## Screening crystals of space group R-3 for a target band gap

The search covers 11 crystals of space group R-3. For each candidate, ABINIT calculates the band gap with PBE. The target is 5.302 eV, with a tolerance of 0.200 eV.

The mean atomic mass of every candidate is already known and is listed below.

| candidate | mean atomic mass (u) |
|---|---|
| Li8HfO6 | 22 |
| CaMgC2O6 | 18 |
| KTaO3 | 54 |
| LiAsF6 | 24 |
| CaCdC2O6 | 27 |
| ZnSnO3 | 46 |
| TiGeO3 | 34 |
| Li2TaNbO6 | 38 |
| SrSnB2O6 | 32 |
| CdTiO3 | 42 |
| Li2NbBiO6 | 41 |

Earlier results for crystals of space group R-3 show that those with a higher mean atomic mass mostly have a smaller band gap. This guides the choice of candidates.

The search begins with KTaO3, which gives a band gap of 4.538 eV.

The target is higher than this result. The next choice is CdTiO3, whose mean atomic mass is lower, at 42 u. It gives 2.918 eV.

The rule of thumb fails for CdTiO3, whose result moved away from the target. This shows that the mean atomic mass does not explain everything. The search proceeds. Since the value is too low, the next crystal needs a lower mean atomic mass. LiAsF6 has a mean atomic mass of 24 u. Its calculated value is 5.037 eV.

Fitting a straight line to the last two results gives a mean atomic mass of about 22 u. Of the candidates left, Li8HfO6 is closest, with 22 u. It yields 5.430 eV.

The sought crystal has been found. No further candidates are checked.